Runs with HSE06 in the unnamed code are used to determine the share of Ir replaced by Pt at which Al3Ir (P6_3/mmc) has a lattice parameter c of 7.7200 Å, within 0.0010 Å. The settings open to calculation are limited to 0, 5.56, 12.5 and 25 %.

At 12.5 %, the first calculation gives 7.7177 Å. The result falls short of the target, and a second point is needed to see which way to go. At 5.56 % the value is 7.7205 Å. That is close enough to the target of 7.7200 Å, and the search stops after two runs. By interpolation, a value of exactly 7.7200 Å corresponds to about 6.80 %.